Which of 11 crystals that contain indium has a minimum direct gap of 3.890 eV within 0.100 eV? To answer this, candidates were calculated one after another using HISS as implemented in the unnamed plane-wave code. The table below gives the volume per atom of each candidate, taken from earlier calculations.

```
candidate,volume per atom (Å³)
Al3InAs4 (Pmm2),23.828
Al2GaIn2As5 (R3m),24.636
Al3InSb4 (Pmm2),30.244
ScIn3N4 (P-43m),14.915
Sc2Al2InN5 (C2/m),10.244
MgGaInO4 (R3m),11.388
AlGaIn2Te4 (I-42m),30.767
ZnInCuSe3 (Cm),23.924
Al2GaIn2Sb5 (R3m),30.958
Al2GaIn2N5 (R3m),12.334
Al2In2P3N (Pmm2),19.590
```

Previous results for crystals that contain indium show a general tendency for the minimum direct gap to be smaller when the volume per atom is larger, and candidates were chosen with this in mind.

1. The first candidate is Al2GaIn2As5, for which the minimum direct gap comes out at 1.420 eV.
2. The value lies below the target. The next candidate, Sc2Al2InN5, has a smaller volume per atom of 10.244 Å³ and yields 3.866 eV.

This is the crystal sought, identified after two runs.